### HfTa2C3 (P-3m1): strain along [1-100] under uniaxial stress required for a target density

The density of HfTa2C3 (P-3m1) is to be brought to 14.150 g/cm³ (tolerance 0.006 g/cm³) by varying the strain along [1-100] under uniaxial stress. Each run uses PBEsol in VASP. Settings that can be run are limited to -1.5, -1, -0.5 and 0 %.

Starting at 0 %, the result is 14.076 g/cm³. So far the value is too low. The next run uses -0.5 %, chosen because stretching a crystal usually lowers its density. It gives 14.114 g/cm³. A linear estimate gives about -0.97 %. Run at -1 %, nearest possible: 14.151 g/cm³. That meets the target 14.150 g/cm³ within tolerance. Search stopped after three runs.

Below is a list of each run from first to last.

```
strain (%)  density (g/cm³)
0                    14.076
-0.5                 14.114
-1                   14.151
```